# Which pressure gives GeSnF4 (P2_1) the desired lattice parameter c

The goal is a lattice parameter c of 7.857 Å for GeSnF4 (P2_1), within 0.010 Å. We vary the pressure and calculate with rVV10 in VASP. Calculations are available only at 0, 1, 2 and 3 GPa.

Run one uses 0 GPa and gives 8.003 Å.

Because pressure usually shortens the lattice parameters, a result that is too high points to 2 GPa. That setting gives 7.862 Å. The result lies within the tolerance. The search ends after two runs.